### Tuning the mean nearest-neighbour distance of ScInCdO4 (R3m) by pressure

Calculations with PBEsol in VASP 6.6.1 were used to determine the pressure for which ScInCdO4 (R3m) reaches a mean nearest-neighbour distance of 2.0963 Å, within 0.0020 Å. Calculations are available only at 0, 2.5, 5, 7.5 and 10 GPa, so the answer is limited to these settings.

A first calculation at 0 GPa yields 2.1092 Å.

The value so far is too high, and since pressure usually brings the atoms closer together, the next run moved to 2.5 GPa, which gave 2.0966 Å. The result falls within the tolerance, so no further runs are needed. In total the search took two runs.